# HfTa2Ge6 (C222): adjusting biaxial strain in the (100) plane to reach a given volume per atom

The question is which biaxial strain in the (100) plane gives HfTa2Ge6 (C222) a volume per atom of 16.336 Å³, allowing a deviation of 0.050 Å³. I answer it with UPET, at the PET-MAD-S 1.6 level. Only the settings -3, -2, -1 and 0 % are open to calculation.

At 0 % the result is 16.429 Å³. Because stretching a crystal usually gives it more volume, a value that is too high tells me which side to search. I choose -1 % and obtain 16.173 Å³. Since the settings -1 % and 0 % are adjacent and bracket 16.336 Å³ without either coming within the tolerance, no setting satisfies the target. I take 0 %, with 16.429 Å³, as the closest result. Linear interpolation between the two suggests about -0.4 %.